We search 11 crystals of space group P4/mmm for a crystal whose mean nearest-neighbour distance is 2.61 Å to within 0.03 Å. Each candidate is calculated separately with PBEsol, using Quantum ESPRESSO 7.5. The table gives the known mean atomic mass of every candidate.

| candidate | mean atomic mass (u) |
|---|---|
| GePb3Se4 | 126 |
| AgMo3 | 99 |
| BaCaZr2O6 | 46 |
| GaAuMo2 | 115 |
| Sr2VFeO6 | 38 |
| NbNi2Rh | 78 |
| HfVN2 | 64 |
| Zr2GePbO6 | 56 |
| LaScAs2 | 83 |
| TiNbC2 | 41 |
| Sc5AlN6 | 28 |

Earlier results for crystals of space group P4/mmm show that those with a higher mean atomic mass mostly have a larger mean nearest-neighbour distance, and we use this to guide the choice. We start with LaScAs2, which gives 2.90 Å. The result lies above the target, so we pick Zr2GePbO6, whose mean atomic mass of 56 u is lower. Its result is 2.22 Å. Because the last result is too low, the next choice is NbNi2Rh, a crystal with a higher mean atomic mass (78 u). It gives 2.60 Å. This crystal meets the target within the tolerance, and no further candidates need to be checked.